Using PBE in VASP, we look for the biaxial strain in the (100) plane that brings the density of HfIrRu2O8 (Pmmm) to 8.18 g/cm³, allowing a tolerance of 0.03 g/cm³. It should be kept in mind that the calculations were restricted to 0, +1.5, +3 and +4.5 %.

Starting at +3 %, the result is 8.24 g/cm³.

The current value is too high, and the physics offers a clear guide here: stretching a crystal usually lowers its density. Following this, the search turns to +4.5 %, where the value is 8.08 g/cm³. Between the adjacent settings +3 % and +4.5 %, the results enclose the target of 8.18 g/cm³, but each lies outside the tolerance, so no setting qualifies. The closest result, 8.24 g/cm³, comes from +3 %. A linear estimate puts the crossing at about +3.6 %.